Among 12 crystals of space group Cm, we look for a band gap of 5.29 eV within 0.20 eV, running HSE06@PBE calculations in GPAW for one candidate at a time. A relaxation with PBEsol provides the crystal structures for these calculations.

For every candidate, the mean atomic mass is known in advance. The table lists it.

```
candidate     mean atomic mass (u)
Zn4S3O                        46.7
GaAl3As4                      56.3
Al5GaP6                       32.5
Si7Ge5                        46.6
Mg4Zn3O7                      29.0
Al2AsP                        40.0
MgPb3Se2S2                   108.5
SiGeN2O                       28.9
Cs2Ge2Br3Cl3                  75.7
YAl2Ga2InN6                   40.1
KLiMoO4                       29.4
Mg3PbTe2Se2                   86.7
```

Earlier results for crystals of space group Cm show that those with a higher mean atomic mass mostly have a smaller band gap, and this guides the choice.

The first candidate is Cs2Ge2Br3Cl3, and its band gap comes out at 1.29 eV. To bring the value up, we take Mg4Zn3O7, a crystal with a lower mean atomic mass of 29.0 u. The result is 4.40 eV. The last value lies below the target, so the next candidate needs a lower mean atomic mass. We choose SiGeN2O (28.9 u), which gives 5.15 eV. This crystal is the one the search looks for, so it ends here.